Which of the crystals that contain hafnium has the required formation energy

This search covers 17 crystals that contain hafnium. The goal is a formation energy of -3.218 eV/atom within 0.100 eV/atom, and candidates are calculated one after another using MACE-MPA-0 in MACE 0.3.16.

From earlier calculations, the mean nearest-neighbour distance of each candidate is already known:

<table>
<tr><th>candidate</th><th>mean nearest-neighbour distance (Å)</th></tr>
<tr><td>SrHfRuPbO6 (Pmmm)</td><td>2.19</td></tr>
<tr><td>SrHfO3 (Pnma)</td><td>2.18</td></tr>
<tr><td>HfGeSn2O8 (Cmm2)</td><td>1.99</td></tr>
<tr><td>Hf2Al3Cu (Cm)</td><td>2.59</td></tr>
<tr><td>Sr2HfTiO6 (C2/m)</td><td>2.11</td></tr>
<tr><td>SrCaHfNbO6 (I-4)</td><td>2.16</td></tr>
<tr><td>CaHf2Pb2 (P4/nmm)</td><td>3.07</td></tr>
<tr><td>HfSi2GeO8 (Imm2)</td><td>1.81</td></tr>
<tr><td>Sr2HfTiO6 (Fm-3m)</td><td>2.16</td></tr>
<tr><td>ZrHf2C3 (P2/m)</td><td>2.33</td></tr>
<tr><td>Hf3TiCN3 (I4mm)</td><td>2.22</td></tr>
<tr><td>HfGeO3 (P4mm)</td><td>2.08</td></tr>
<tr><td>HfTiSn2O6 (I4mm)</td><td>2.02</td></tr>
<tr><td>ZrHf2SiO8 (Cmmm)</td><td>1.94</td></tr>
<tr><td>CaZrHfPbO6 (F-43m)</td><td>2.24</td></tr>
<tr><td>HfSiO4 (I4_1/a)</td><td>1.75</td></tr>
<tr><td>HfNbPb2O6 (P4/mmm)</td><td>2.23</td></tr>
</table>

We rely on a trend seen earlier for crystals that contain hafnium: where the mean nearest-neighbour distance is larger, the formation energy is mostly higher as well. This helps decide which candidate comes next.

First up is HfGeO3, with a calculated formation energy of -2.501 eV/atom.

Since the value is too high, the next choice is HfSi2GeO8, whose mean nearest-neighbour distance of 1.81 Å is smaller. It yields -2.652 eV/atom.

To bring the value down toward the target, we try a smaller mean nearest-neighbour distance. HfSiO4, at 1.75 Å, gives -3.285 eV/atom.

This is close enough to the target, and the search among the candidates ends here after three runs.